The task is to find, among 10 crystals that contain tungsten, a crystal whose density is 13.29 g/cm³. A deviation of 0.30 g/cm³ is allowed. The calculations use RPBE in VASP 6.6.1, one crystal after another. For every candidate we already know the mean atomic mass. The table gives it.

```
candidate	mean atomic mass (u)
AgW (Cmmm)	145.86
HfTi2W3N6 (P3m1)	75.82
Ti2NbW3N6 (P3m1)	68.68
WC (rock salt)	97.93
NiW2 (I4/mmm)	142.12
NbW (Cmmm)	138.37
W7Mo (C2/m)	172.85
W2N (CdI2 type)	127.23
WO2 (P4_2/mnm)	71.95
WMoSi (half-Heusler)	102.62
```

For crystals that contain tungsten, earlier results link the two properties: a higher mean atomic mass mostly comes with a higher density. This tells us which candidate to try. For AgW, the first candidate, we get 14.07 g/cm³. We are too high. A crystal with a lower mean atomic mass should help. NbW has 138.37 u and gives 13.37 g/cm³. So this is the crystal we wanted. The search took two runs.